**Tuning the electron affinity of MoO3 (single layer) by biaxial strain in its plane**

This section finds, by TPSS calculations in VASP, the biaxial strain in its plane at which the electron affinity of MoO3 (single layer) comes within 0.02 eV of 6.76 eV. All structures had been relaxed with PBE before these calculations. Calculations are available only at -1.6, -0.8, 0, +0.8 and +1.6 %.

An initial calculation at 0 % gives 6.59 eV. Below target, direction unknown. A second run at +0.8 % gives 6.51 eV. The straight line through the previous two results meets the target at roughly -1.70 %, so the next run is at -1.6 %, the closest setting available. It gives 6.76 eV. This satisfies the tolerance for the target value 6.76 eV, and the search ends after three runs.